The task is to find the biaxial strain in the (0001) plane at which the mean nearest-neighbour distance of Cd2TeSe (P3m1) reaches 2.707 Å, within 0.001 Å. PBE+D3 calculations in CP2K provide the answer. We can run calculations only at -1.6, -0.8, 0, +0.8 and +1.6 %.

Starting at -1.6 %, the result is 2.694 Å. The current result is too low, and stretching a crystal usually moves its atoms apart. The search therefore tries 0 % next and obtains 2.707 Å. That meets the target of 2.707 Å within the tolerance, and the search stops.